Exercise: search 10 films with (11-20) faces for an electron affinity of 2.33 eV. The tolerance is 0.09 eV. We calculate one candidate at a time with r2SCAN+D3(BJ) in the unnamed plane-wave code. Before starting, we collect the band gap of each candidate. These results come from earlier calculations and appear in the table below.

```
candidate         crystal structure    film  band gap (eV)
ZnSiN2(11-20)                  P3m1   7.7 Å            1.4
ScAlO3(11-20)                   R3c   7.7 Å            4.3
MgTiO3(11-20)                   R3c   7.6 Å            3.5
MgMoN2(11-20)              P6_3/mmc   7.2 Å            0.2
CuScO2(11-20)              P6_3/mmc   6.5 Å            2.5
Ca2SF2(11-20)                 P-3m1   9.7 Å            3.6
ZnCdSeS(11-20)                  R3m  12.0 Å            1.9
KYS2(11-20)                    R-3m   6.1 Å            2.2
MgZn2N2(11-20)                P-3m1   6.6 Å            1.0
Al2InAsN2(11-20)               P3m1   7.0 Å            0.4
```

Earlier results give us a guide for films with (11-20) faces. In them, the band gap and the electron affinity mostly move in opposite directions. So a larger band gap points to a smaller electron affinity.

The first candidate is CuScO2(11-20). Its electron affinity comes out as 1.80 eV.

The result falls short of the target. The next candidate should have a smaller band gap. We take ZnCdSeS(11-20), whose band gap is 1.9 eV, and obtain 3.99 eV.

A straight line through the last two results puts the target at a band gap of about 2.4 eV. Of the remaining crystals, KYS2(11-20) comes nearest, with 2.2 eV. It gives 2.29 eV.

This is within the tolerance. So this crystal is the one we were looking for.